# Screening crystals that contain copper for one particular volume per atom

Which of 10 crystals that contain copper has a volume per atom of 13.9 Å³, within 0.7 Å³? The volume per atom is calculated with PBE+D3(BJ) in VASP, one candidate at a time.

The following table lists the known mean atomic mass of each candidate:

| candidate | structure | mean atomic mass (u) |
|---|---|---|
| InCuNF | R3m | 52.8 |
| CuIO4 | I-42m | 42.4 |
| ZnCuSn2O4 | I4mm | 53.8 |
| ZnCu3O4 | P4mm | 40.0 |
| CuBiTe2 | P-4m2 | 131.9 |
| LaCuBi2Se5 | P3m1 | 112.8 |
| CuSbSe2 | Pmn2_1 | 85.8 |
| LiCuO | I4/mmm | 28.8 |
| Sr2MgCu2Bi2O8 | I4/mmm | 58.2 |
| CuIBr | P-4m2 | 90.1 |

Among crystals that contain copper, a higher mean atomic mass usually goes with a larger volume per atom. The search uses this as a guide.

Starting with LaCuBi2Se5, we get 26.9 Å³. The result is too high. The next pick is InCuNF, with a lower mean atomic mass of 52.8 u. It returns 13.0 Å³. The last two results define a straight line. It reaches the target at a mean atomic mass of roughly 56.7 u. Sr2MgCu2Bi2O8, at 58.2 u, is the nearest candidate left, and it gives 13.8 Å³. It lies within the tolerance, so this is the crystal that was sought. The search took three runs.